### Locating a required minimum direct gap among crystals that contain gallium

Target: a minimum direct gap of 0.848 eV ± 0.100 eV. Candidates: 8 crystals that contain gallium. Method: r2SCAN, the unnamed code, one candidate per run.

The volume per atom of each candidate is known from earlier calculations and is listed below.

| candidate | volume per atom (Å³) |
|---|---|
| YAl2Ga3N6 (P3m1) | 12.05 |
| GaCuHg2S4 (I-4) | 21.98 |
| GaInCu2S4 (I-4) | 19.87 |
| NaGa2CuTe4 (I-42m) | 30.48 |
| AgGaS2 (I-42d) | 21.52 |
| ScGaSi2O7 (C2) | 10.83 |
| AlGa6N7 (C2/m) | 9.22 |
| NaMgGaO3 (C2/c) | 11.60 |

For crystals that contain gallium, previous results show that the minimum direct gap is mostly smaller where the volume per atom is larger. The next candidate is chosen with this in mind. NaMgGaO3 is calculated first, giving a minimum direct gap of 3.075 eV. Too high. Moving to a larger volume per atom, the search takes GaCuHg2S4, whose volume per atom is 21.98 Å³, and obtains 0.178 eV. On a linear estimate the target corresponds to a volume per atom of about 19.58 Å³. Among those left, GaInCu2S4 lies closest with 19.87 Å³. Its result is 0.794 eV. This crystal is therefore the one sought, and no further candidates are examined.